The density of 14 crystals that contain nitrogen is calculated one by one with PET-MAD-S 1.6 in UPET until one comes to 14.7 g/cm³ within 0.3 g/cm³.

Known values of mean atomic mass for all candidates:

| candidate | structure | mean atomic mass (u) |
|---|---|---|
| K6NCl3 | Fm-3m | 35.49 |
| AlGa2N3 | P3m1 | 34.74 |
| YSc2Al3N6 | P2/m | 28.65 |
| HfTaNb2N4 | P-6m2 | 75.16 |
| Ca2ZnN2 | I4/mmm | 34.71 |
| In2SbN | P4/mmm | 91.35 |
| TiNbCN | P3m1 | 41.70 |
| CaMg2N2 | P-3m1 | 23.34 |
| Hf2Ti2AlN3 | P6_3/mmc | 65.21 |
| Zr5SiN6 | C2/m | 47.35 |
| Ti7CN6 | R-3m | 30.79 |
| Y3Sc2GaN6 | Cm | 42.53 |
| Al2Ga2AsN3 | Pm | 38.79 |
| HfTaN2 | P6_3/mmc | 96.86 |

In earlier results for crystals that contain nitrogen, those whose mean atomic mass is higher mostly have a higher density. The selection follows this rule, restricted to crystals that contain nitrogen.

The search begins with In2SbN, whose density comes out at 7.1 g/cm³. The result falls short of the target. Next is HfTaN2, whose mean atomic mass is higher at 96.86 u, and it gives 14.5 g/cm³. This matches the target of 14.7 g/cm³ within the tolerance, so the crystal is the one looked for.